## The volume per atom of W2SeS3 (Pmm2) as a function of strain along [001] under uniaxial stress

Problem: determine the strain along [001] under uniaxial stress that gives W2SeS3 (Pmm2) a volume per atom of 17.35 Å³ ± 0.02 Å³. Method: PET-OMAD-S+D3(BJ), as run in UPET 0.3.1. The setting can take only the values -1, 0, +1 and +2 %, and each run uses one of these.

At −1 %, the starting point, the result is 17.04 Å³.
Result so far: too low. Physical basis for the next step: stretching a crystal usually gives it more volume. Next setting: +1 %, giving 17.24 Å³.
A straight line through the last two points puts the target near +2.1 %. We run at +2 %, the nearest available setting, and obtain 17.34 Å³.
This agrees with the target of 17.35 Å³ to within the tolerance, which ends the search after three runs.